Using Quantum ESPRESSO 7.5 with PBEsol, we search for the strain along [110] under uniaxial stress at which the density of CdSn3Pb2Te6 (P4/mmm) comes to 7.32 g/cm³ within 0.01 g/cm³. The choice is restricted to the settings -1, -0.5, 0, +0.5 and +1 %, since runs are possible at these values only.

The first run, at 0 %, gives 7.35 g/cm³. So far the value is too high. Since stretching a crystal usually lowers its density, the next run moves to the side that this points to, with +0.5 %, and gives 7.32 g/cm³. The result falls within the tolerance, which completes the search in two runs.